# Searching crystals of space group P-6m2 for a target elastic constant C44

The task is to find which of 14 crystals of space group P-6m2 has an elastic constant C44 of 47.33 GPa, within 4.00 GPa. We calculate the elastic constant C44 for one candidate at a time with SevenNet-l3i5+D3(BJ) in SevenNet. We start from the formation energy of each candidate, which earlier calculations provide. The table shows the values.

```
candidate  formation energy (eV/atom)
WMoSe2S2                        −0.79
In2SeS                          −0.54
GaInS2                          −0.64
YAlN2                           −1.14
Sc2AlInO6                       −2.88
YSc2AlO6                        −3.27
GaInSe2                         −0.50
AlB5As6                          0.61
WTeSe                           −0.32
AlGaIn2O6                       −2.07
Sc2AlBiO6                       −2.61
ScBe2N2Cl                       −1.26
GaInSeS                         −0.58
GaInTe2                         −0.29
```

For crystals of space group P-6m2, earlier results suggest that the formation energy and the elastic constant C44 move in opposite directions: a higher formation energy mostly means a lower elastic constant C44. The choice of candidate follows this rule.

For GaInS2, the first crystal we try, the result is 5.67 GPa. That is too low, so we move to a crystal with a lower formation energy: AlGaIn2O6, at −2.07 eV/atom. It gives 97.76 GPa. Fitting a straight line to the last two results gives a formation energy of about −1.29 eV/atom. The best match left is ScBe2N2Cl (−1.26 eV/atom), which comes out at 47.45 GPa. That matches the target within the tolerance, and the search ends with this crystal.